Runs with PBEsol in the unnamed plane-wave code determine at which biaxial strain in the (010) plane the density of In2Co3Pd3Bi2 (Pmm2) equals 10.892 g/cm³, within 0.020 g/cm³. We can run calculations only at -1, 0, +1 and +2 %.

Starting at 0 %, the calculation gives 10.734 g/cm³.

Because stretching a crystal usually lowers its density, a result that is too low points to -1 % as the next setting. That run gives 10.889 g/cm³.

This value falls within the tolerance, and the search concludes.